For ZrHfSe2O2 (Pmm2), we search for the pressure that yields a lattice parameter b of 3.899 Å within 0.004 Å, running PBEsol calculations in VASP 6.6.1. We restrict the runs to 0, 2, 4, 6 and 8 GPa, and no intermediate settings are computed.

Starting at 0 GPa, we find 3.943 Å. The value so far is too high. Since pressure usually shortens the lattice parameters, the search moves to 2 GPa, which gives 3.920 Å. A straight line through the last two runs reaches the target at about 3.8 GPa. The nearest available setting is 4 GPa, and it gives 3.899 Å. The value now falls within the tolerance, which ends the search after three runs.